### Locating a crystal with a chosen shear modulus among crystals of two elements

We look for a crystal among 12 crystals of two elements whose shear modulus is 34.5 GPa, to within 1.0 GPa. Each candidate is calculated separately with SCAN, using GPAW. The table below lists the mean nearest-neighbour distance of each candidate, known from earlier calculations.

| candidate | structure | mean nearest-neighbour distance (Å) |
|---|---|---|
| GaAs | wurtzite | 2.4534 |
| LiH | rock salt | 2.0088 |
| GaAs | rock salt | 2.6607 |
| GaP | wurtzite | 2.3686 |
| PbS | rock salt | 2.9758 |
| SnC | zinc blende | 2.1821 |
| AlP | wurtzite | 2.3668 |
| InP | wurtzite | 2.5463 |
| LiCl | rock salt | 2.5557 |
| SnS | rock salt | 2.9014 |
| LiF | rock salt | 2.0059 |
| GeS | rock salt | 2.6921 |

Previous results for crystals of two elements suggest a rule we can use here: a larger mean nearest-neighbour distance mostly comes with a lower shear modulus. We pick candidates accordingly. We start with LiF and obtain a shear modulus of 58.6 GPa. The result is above the target. We therefore choose a candidate with a larger mean nearest-neighbour distance, namely GaP (2.3686 Å), and obtain 55.3 GPa. Too high. The next candidate should have a larger mean nearest-neighbour distance, so we take GeS, whose mean nearest-neighbour distance is 2.6921 Å. Result: 53.2 GPa. The value exceeds the target. A candidate with a larger mean nearest-neighbour distance is PbS (2.9758 Å), and its result is 32.8 GPa. The last two results, on a straight line, point to a mean nearest-neighbour distance of roughly 2.9522 Å. Among those left, SnS is closest (2.9014 Å). Result: 33.9 GPa. This value matches the target of 34.5 GPa, so the crystal is the one sought, and we stop here.